**Biaxial strain in the (11-20) plane needed for a target strain normal to the plane in Ti6ZnSn (P-6m2)**

The biaxial strain in the (11-20) plane giving Ti6ZnSn (P-6m2) a strain normal to the plane of 0.412 % (within 0.100 %) is sought. Each run uses PET-OMAD-S in UPET. Runs are available only at -1, -0.5, +0.5 and +1 %.

Initial setting +0.5 %, result -0.470 %. Because a crystal that is stretched in a plane usually gets thinner across it, a value that is too low calls for a step toward -0.5 %. Run at -0.5 %: 0.429 %. This is within the tolerance around the target of 0.412 %, so the search ends here after two runs.